Finding the biaxial strain in the (0001) plane at which ZnHgSeS (R3m) reaches a target mean nearest-neighbour distance

The task is to find the biaxial strain in the (0001) plane at which ZnHgSeS (R3m) has a mean nearest-neighbour distance of 2.5100 Å, to within 0.0010 Å. Calculations with PBE, performed in VASP, provide the answer. The setup permits calculations at 0, +1, +2 and +3 %, and no other values can be chosen.

The first run, at 0 %, gives 2.4886 Å. Because the current value is too low and stretching a crystal usually moves its atoms apart, the setting is moved accordingly. The run at +2 % gives 2.5038 Å. From the last two runs, a linear estimate gives about +2.8 %. The next run is made at +3 %, the setting closest to it, with the result 2.5095 Å. Since this is within the tolerance, the search is complete.

The following table records each of the preceding runs, arranged in the order in which they were made.

```
strain (%)  mean nearest-neighbour distance (Å)
0                                        2.4886
2                                        2.5038
3                                        2.5095
```